The strain along [100] under uniaxial stress at which Ba2HfPbO6 (P4/mmm) reaches a given volume per atom

The runs below search for the strain along [100] under uniaxial stress that gives Ba2HfPbO6 (P4/mmm) a volume per atom of 16.02 Å³, allowing 0.02 Å³ either way. They were done with SevenNet-l3i5 in SevenNet 0.13.0. The settings covered by the runs are 0, +1.5, +3 and +4.5 %. No other settings can be checked with this data.

The first setting tried is +1.5 %, and the result is 15.76 Å³. The value so far is too low. Since stretching a crystal usually gives it more volume, the next run uses +3 %, which gives 15.89 Å³. Following a straight line through the two most recent runs, the target would be met at roughly +4.5 %. At +4.5 %, the nearest setting, the result is 16.03 Å³. That lies close enough to the target of 16.02 Å³, so no further runs are needed.